# Matching a required minimum direct gap within crystals of space group Cm

This entry searches 12 crystals of space group Cm for a minimum direct gap of 2.37 eV within 0.08 eV, calculating one candidate at a time by PBEsol in Quantum ESPRESSO. I list the formation energy of each candidate as found in earlier calculations.

| candidate | formation energy (eV/atom) |
|---|---|
| Sc2SiSnO7 | -2.8487 |
| Sc5GaIn2N8 | -1.2624 |
| YAl2InN4 | -0.9830 |
| ScGaIn4N6 | -0.4087 |
| Al6AsP5 | -0.5521 |
| Si3PbC4 | 0.3302 |
| MgZn3O4 | -1.7760 |
| AlIn5N6 | -0.2464 |
| ScBiO3 | -2.3211 |
| LiInMoO4 | -1.7762 |
| Y3Sc2GaN6 | -1.5836 |
| Al2GaIn2Sb5 | -0.0958 |

I choose candidates with the help of earlier results for crystals of space group Cm: in these, the formation energy and the minimum direct gap mostly move in opposite directions, so a higher formation energy points to a smaller minimum direct gap. Beginning with Si3PbC4, I get 1.57 eV. That is too low, so I turn to a crystal with a lower formation energy: ScGaIn4N6, whose formation energy is -0.4087 eV/atom. It gives 0.93 eV. This goes against the rule: ScGaIn4N6 lies further from the target than before. So formation energy alone does not settle the matter, and I continue. Since the result lies below the target, I choose a candidate with a lower formation energy. It is LiInMoO4 (-1.7762 eV/atom), and the result is 2.43 eV. That meets the target: LiInMoO4 gives 2.43 eV, after three runs in all.